To identify which of 8 crystals that contain lead has a band gap of 0.6 eV within 0.1 eV, we calculate the candidates one at a time with optB88-vdW in CP2K 2026.2. For each candidate, the formation energy is known from earlier calculations and appears in the table below.

```
candidate   structure  formation energy (eV/atom)
Pb2SeS           R-3m                     -0.6859
MgPbS2            R3m                     -1.0310
PbBiAsI2        P-6m2                     -0.3057
ZnPbTe2          P3m1                     -0.3889
Pb5Te2SeS2       I4mm                     -0.5530
ZnPbSe2          P3m1                     -0.5153
Sn4PbTe5       I4/mmm                     -0.3361
ZnPbS2           P3m1                     -0.6844
```

Among crystals that contain lead, a higher formation energy mostly goes with a smaller band gap in earlier results. We use this trend to choose the next candidate.

The first candidate, Sn4PbTe5, gives 0.4 eV.

The value falls short of the target, and we choose ZnPbSe2, whose formation energy is lower at -0.5153 eV/atom. It gives 0.6 eV.

ZnPbSe2 meets the target with 0.6 eV, after two runs.